Locating the biaxial strain in the (001) plane that sets the mean nearest-neighbour distance of Sc3In2N5 (I4/mmm)

Calculations with PET-OMat-S in UPET were used to find the biaxial strain in the (001) plane at which Sc3In2N5 (I4/mmm) has a mean nearest-neighbour distance of 2.229 Å, within 0.001 Å. No setting other than -3, -2, -1 and 0 % is accessible to the calculations.

The starting point was 0 %, which gave 2.251 Å.

So far the result is too high. It is known that stretching a crystal usually moves its atoms apart. The search therefore moves to -1 %. There the value is 2.249 Å.

The last change moved toward the target but fell short. A run further on, at -2 %, gave 2.245 Å.

Since the last step moved toward the target without reaching it, we went on to -3 %. This gave 2.229 Å.

This lies within the tolerance of the target value. No further runs are needed.

A complete record of the runs, in the order in which they were made, is given in the table below.

```
strain (%)  mean nearest-neighbour distance (Å)
0                                         2.251
-1                                        2.249
-2                                        2.245
-3                                        2.229
```